Here we search among 12 crystals that contain selenium for one with an effective hole mass of 1.0 mₑ, within 0.1 mₑ. Each candidate is calculated in turn with LDA in GPAW 26.7.0. Before these calculations, the structures were relaxed with a different method, PBE+D3(BJ). Earlier calculations provide the minimum direct gap of every candidate. We collect them in the following table.

| candidate | minimum direct gap (eV) |
|---|---|
| WTeSe (P6_3mc) | 1.37 |
| Mo4TeSe6S (Pm) | 0.98 |
| W3MoSe4S4 (Pm) | 1.15 |
| Ga2TeSe (Cm) | 0.35 |
| WSeS (R3m) | 1.80 |
| Hf3SeS5 (P3m1) | 1.19 |
| W2Se3S (Pmn2_1) | 1.10 |
| Sc2SeS2 (P-3m1) | 1.46 |
| Ga3InSe4 (Cm) | 0.36 |
| W2MoSe2S4 (Cm) | 1.45 |
| ZrSn4Se2S8 (P3m1) | 0.97 |
| Hf2Sn2SeS7 (P3m1) | 1.02 |

Previous results for crystals that contain selenium point to a simple trend, in which those with a larger minimum direct gap mostly also have a larger effective hole mass. The choice of candidates follows this trend.

1. For the first candidate, W2Se3S, the calculation gives 0.8 mₑ.
2. The result is below the target, so we pick a crystal with a larger minimum direct gap. WTeSe, at 1.37 eV, gives 1.0 mₑ.

So this is the crystal in question, and no further candidates need to be checked.